The question is at which biaxial strain in the (110) plane the volume per atom of Ti (fcc) reaches 17.048 Å³, within 0.060 Å³. Calculations with PBE in GPAW 26.7.0 answer it. Calculations are available only at -3, -1.5, 0, +1.5 and +3 %, so the answer must be chosen from these settings.

Starting at 0 % gives 17.340 Å³. Because stretching a crystal usually gives it more volume, a value that is too high calls for a move to -3 %. That setting gives 16.808 Å³.

A straight line through the two latest results gives about -1.6 % for the target. The nearest available setting, -1.5 %, yields 17.065 Å³. The target of 17.048 Å³ is thereby reached within the tolerance, after three runs in total.

A complete list of the runs, in the order they were made, appears in the table below.

| strain (%) | volume per atom (Å³) |
|---|---|
| 0 | 17.340 |
| -3 | 16.808 |
| -1.5 | 17.065 |